The task is to identify, from 12 crystals of space group R-3m, a crystal whose volume per atom equals 12.218 Å³ within 0.300 Å³. I proceed candidate by candidate, calculating the volume per atom with r2SCAN in the unnamed code. The candidates and their known mean atomic masses are as follows.

```
candidate  mean atomic mass (u)
Lu3N2                    110.58
HfAu3                    192.35
Ti2SiC                    33.96
NbAgN2                    57.20
Ba3As2O8                  53.06
NaCoO2                    28.48
NiCuO2                    38.56
ScGaN2                    35.67
NbAuN2                    79.47
Zr3Al4C6                  34.90
Pt4GeTe5                 149.09
NbCuN2                    46.12
```

My choice is guided by earlier results for crystals of space group R-3m, in which those with a higher mean atomic mass mostly also show a larger volume per atom.

1. For Lu3N2, the first candidate, I obtain 16.537 Å³.
2. This is too high, so I turned to a crystal with a lower mean atomic mass: NbCuN2, whose mean atomic mass is 46.12 u. It gives 12.382 Å³.

The search is over: this is the crystal that meets the target of 12.218 Å³.